**Selection of a crystal with a prescribed maximum zone-centre phonon frequency without LO shift from crystals of space group I-4**

The question considered is which of 9 crystals of space group I-4 reaches a maximum zone-centre phonon frequency without LO shift of 848.2 cm⁻¹, with a tolerance of 30.0 cm⁻¹. The maximum zone-centre phonon frequency without LO shift is computed candidate by candidate, with PBEsol in VASP. The mean atomic mass of each candidate is already known and is listed below.

| candidate | mean atomic mass (u) |
|---|---|
| Tl2CuAgTe4 | 136 |
| MgCdPb2P4 | 84 |
| GaInB2N4 | 33 |
| Ca2SiGeN4 | 30 |
| CdAgAuSiSe4 | 95 |
| ZrSnS4 | 56 |
| GaAgHg2Te4 | 136 |
| MgIn2GeN4 | 48 |
| Al5BiP4 | 47 |

For crystals of space group I-4, earlier results indicate that mean atomic mass and maximum zone-centre phonon frequency without LO shift mostly move in opposite directions. Candidates with a higher mean atomic mass are therefore expected to have a lower maximum zone-centre phonon frequency without LO shift. Calculated first, MgCdPb2P4 has a maximum zone-centre phonon frequency without LO shift of 353.2 cm⁻¹. Since the result is below target, Ca2SiGeN4 is chosen for its lower mean atomic mass of 30 u. It gives 829.0 cm⁻¹. The search therefore ends with this crystal, having required two runs in total.